## WSeS (P-3m1): locating a target transverse strain as a function of strain along [11-20] under uniaxial stress

A target transverse strain of 0.241 % for WSeS (P-3m1), within 0.020 %, is approached by varying the strain along [11-20] under uniaxial stress, with each run computed using PBE+D3(BJ) in VASP. The accessible settings were limited to -1.5, -0.75, +0.75 and +1.5 %, and no intermediate values were considered.

The search is started at +0.75 %, where -0.130 % is obtained. The value obtained so far was too low. Since a crystal that is stretched in one direction usually shrinks across it, the search was moved to -0.75 %, where 0.118 % was obtained. A straight line through the last two runs reaches the target at about -1.49 %. The nearest available setting, -1.5 %, gives 0.239 %. This satisfies the target of 0.241 %: at -1.5 %, a value of 0.239 % is obtained after three runs.